Sought: the biaxial strain in the (010) plane that gives Cu5AgPt2 (Cmmm) a strain normal to the plane of 1.781 %, within 0.200 %. All runs were made with SevenNet-l3i5 in SevenNet. No settings other than -1.5, -0.75, +0.75 and +1.5 % were considered in the calculations.

A first run is made at +0.75 %. It gives −0.988 %. The next run used −1.5 %, which gave 1.918 %. This setting was chosen on the side indicated by physics, since a crystal that is stretched in a plane usually gets thinner across it and the preceding value was too low. This value lies within the tolerance, so the search was concluded after two runs.